The question is which of 8 crystals that contain iridium has a c-axis Drude plasma energy of 5.9 eV, within 0.1 eV. The c-axis Drude plasma energy is calculated with PBEsol in VASP, for one candidate at a time. Earlier calculations give the Fermi velocity for every candidate. They are listed below.

```
candidate         mean Fermi velocity (×10⁵ m/s)
AlCo2Ir (P4/mmm)                           2.590
Co2RhIr (P3m1)                             3.520
Cu2AgIr (P3m1)                             4.931
Co2IrRu (P4/mmm)                           3.993
NiIrRu (I4mm)                              3.606
TiCoIr2 (P4mm)                             2.345
In2Ir (P4/mmm)                             8.121
CoIr (R-3m)                                4.056
```

Earlier results for crystals that contain iridium show that those with a higher Fermi velocity mostly have a higher c-axis Drude plasma energy. This guides the choice.

The search begins with AlCo2Ir, which gives 4.0 eV. This is too low. So the next candidate should have a higher Fermi velocity. It is CoIr, with a Fermi velocity of 4.056 ×10⁵ m/s. It gives 7.5 eV. A linear estimate from the last two results places the target near a Fermi velocity of 3.386 ×10⁵ m/s. The closest remaining candidate is Co2RhIr (3.520 ×10⁵ m/s). It gives 5.3 eV. By a linear estimate, the target needs a Fermi velocity of about 3.666 ×10⁵ m/s. Among the remaining crystals, NiIrRu is closest (3.606 ×10⁵ m/s). It gives 5.9 eV. This crystal fits. Four runs were made in all.